What we set out to find was the pressure that brought the minimum optical phonon frequency of Si3C (P-4m2) to 186.44 cm⁻¹ within 1.00 cm⁻¹, using PBE calculations in the unnamed code. Only the settings 0, 3, 6 and 9 GPa are admissible for the calculations.

To begin with we ran at 0 GPa, and the result was 189.05 cm⁻¹. That first run, at the outermost setting, gave a value that was too high. Nothing lay past it, so we went the other way to 3 GPa, and the result was 183.66 cm⁻¹. No available setting gave a result within the tolerance of the target. The two neighbours 0 GPa and 3 GPa straddled 186.44 cm⁻¹, and 0 GPa was the closer of them, with 189.05 cm⁻¹. A straight line through both results crossed the target near 1.5 GPa.